We ask at which biaxial strain in the (010) plane the minimum direct gap of Si2GeN4 (Cc) reaches 3.382 eV, within 0.010 eV, and answer this with PBE+D3(BJ) calculations in SIESTA. We used structures that had previously been relaxed with PBE. Runs are available at -1, -0.5, 0, +0.5 and +1 % and at no other settings.

A first run at 0 % returns 3.322 eV. The result is below the target, but from one run the direction to take is unclear. A run at −1 % gives 3.421 eV.

The linear estimate based on the last two runs is about −0.61 %. Running at −0.5 %, the nearest setting on offer, gives 3.378 eV. The value 3.378 eV at −0.5 % is close enough to 3.382 eV, which completes the search in three runs.

We list the complete sequence of runs below, from first to last.

```
strain (%),minimum direct gap (eV)
0,3.322
-1,3.421
-0.5,3.378
```